This search looks for the biaxial strain in the (0001) plane that gives MgZn3Cd3Se7 (R3m) a mean nearest-neighbour distance of 2.515 Å ± 0.001 Å. The runs are made with LDA in SIESTA 5.4.2. The available settings are limited to 0, +1.5, +3 and +4.5 %.

A first calculation at 0 % yields 2.494 Å. So far the value is too low. It is known that stretching a crystal usually moves its atoms apart. This points to +3 % as the next setting. The result is 2.514 Å. This lies within the tolerance. The search ends after two runs.